# The strain along [11-20] under uniaxial stress that gives TiSi3C4 (P3m1) a chosen volume per atom

The question here is at which strain along [11-20] under uniaxial stress the volume per atom of TiSi3C4 (P3m1) reaches 10.88 Å³, within 0.02 Å³. It is answered with PET-OMAD-S calculations in UPET. Calculations for this entry are available only at -4.5, -3, -1.5 and 0 %.

At 0 %, the starting point, the calculation yields 10.99 Å³. Given that stretching a crystal usually gives it more volume, a result that is too high calls for a move toward −1.5 %. The run there gives 10.89 Å³. The result lies within the allowed deviation from the target, so the search ends after two runs.